# The band gap of crystals that contain oxygen: a screening for a target value

The search covers 10 crystals that contain oxygen. The target is a band gap of 0.46 eV with a tolerance of 0.10 eV, and each candidate is calculated singly with PBE in the unnamed code.

Earlier calculations give the formation energy of each candidate. The values are listed below.

```
candidate   structure  formation energy (eV/atom)
BaCaZr2O6        Cmmm                     −3.2193
VSn11O24         Pmm2                     −1.5336
W3MoO12            P4                     −2.1032
ZnCd2O3          Imm2                     −1.1210
In4CdAs4O         R3m                     −0.3305
Zn2Al2CdO6        R3m                     −1.9351
ScPb2SbO6       Fm-3m                     −1.8124
MgSc2PbO6       P-6m2                     −2.3494
HfW3O8             P1                     −1.9850
Hf2Ge2TeO        P4mm                     −0.8460
```

Among crystals that contain oxygen, a higher formation energy mostly goes with a smaller value of the band gap, according to earlier results. The search uses this relation.

1. The calculation begins with HfW3O8 and yields 0.00 eV.
2. Too low a value calls for a lower formation energy. The candidate MgSc2PbO6, with −2.3494 eV/atom, is calculated next and gives 0.95 eV.
3. A straight line through the last two results puts the target at a formation energy of about −2.1614 eV/atom. Of the remaining candidates, W3MoO12 comes nearest, with −2.1032 eV/atom. It gives 0.46 eV.

With this result the sought crystal is found. The search is complete.